### Searching among crystals that contain germanium for a given minimum direct gap

Our task is to find, among 11 crystals that contain germanium, a crystal whose minimum direct gap is 0.26 eV, within 0.05 eV. Each candidate is calculated in turn with rev-vdW-DF2, using VASP.

For each candidate, the table lists the formation energy from earlier calculations.

| candidate | formation energy (eV/atom) |
|---|---|
| InGe2SbSe5 (P3m1) | -0.3253 |
| ZnGe2SnO4 (I4mm) | -1.3057 |
| Ge2SbSe2I3 (Cmcm) | -0.3992 |
| GeSb2S4 (R3m) | -0.3299 |
| Ge5Sn3Se4S4 (Pm) | -0.3909 |
| MgGe2O3 (P4mm) | -1.6080 |
| GeBi2Sb2Te7 (P3m1) | -0.1636 |
| Ti2GePbO6 (P4mm) | -2.4477 |
| ScGeBi3Se7 (P3m1) | -0.6237 |
| Ge3SnI8 (P3m1) | -0.6874 |
| Zn2GeTe3 (P3m1) | -0.1936 |

For crystals that contain germanium, earlier results suggest that formation energy and minimum direct gap mostly move in opposite directions. A candidate with a higher formation energy is therefore likely to have a smaller minimum direct gap, and we choose accordingly.

First we calculate ScGeBi3Se7 and find 0.58 eV. The result is above the target. We therefore try InGe2SbSe5, with a higher formation energy of -0.3253 eV/atom, and obtain 0.52 eV. Too high, then, and so the next candidate should have a higher formation energy. We take GeBi2Sb2Te7 (-0.1636 eV/atom) and find 0.25 eV. That is close enough to the target of 0.26 eV, so this crystal is our answer.